Screening films with (10-10) faces by surface energy

Among 11 films with (10-10) faces, the search looks for a surface energy of 0.512 J/m², within 0.090 J/m². Each candidate receives its own calculation with PBE in Quantum ESPRESSO 7.5. For each candidate, the mean nearest-neighbour distance is already known from earlier calculations:

```
candidate          crystal structure    film  mean nearest-neighbour distance (Å)
Al3GaIn2N6(10-10)               P31m  14.8 Å                                1.930
AlP(10-10)                  wurtzite  16.8 Å                                2.353
ZrGe(10-10)                NiAs type  13.2 Å                                2.744
LiAg(10-10)                NiAs type   7.6 Å                                2.729
NbAl2Ru3(10-10)                P-3m1   7.5 Å                                2.575
K3I2Br(10-10)                  P-3m1  12.9 Å                                3.329
CsCdBr3(10-10)              P6_3/mmc   6.8 Å                                2.982
V2AlC(10-10)                P6_3/mmc  10.1 Å                                2.168
Zr2HfN3(10-10)                 P-3m1  11.2 Å                                2.182
AlCo(10-10)                     R-3m   4.7 Å                                2.386
In3Ag2(10-10)                  P-3m1   8.3 Å                                2.862
```

The search relies on a trend from earlier results for films with (10-10) faces: where the mean nearest-neighbour distance is larger, the surface energy is mostly lower.

A calculation for LiAg(10-10), the first candidate, gives a surface energy of 0.652 J/m².

That is too high, so the next candidate has a larger mean nearest-neighbour distance: ZrGe(10-10), with a mean nearest-neighbour distance of 2.744 Å. It gives 1.136 J/m².

The result for ZrGe(10-10) moves away from the target, against the rule of thumb, so the mean nearest-neighbour distance does not settle the matter alone. Since the value lies above the target, the search picks CsCdBr3(10-10), whose mean nearest-neighbour distance of 2.982 Å is larger. It gives 0.067 J/m².

The last two results, joined by a straight line, point to a mean nearest-neighbour distance of about 2.883 Å. In3Ag2(10-10) (2.862 Å) lies nearest and gives 0.525 J/m².

This matches the target of 0.512 J/m², and the search ends after four runs.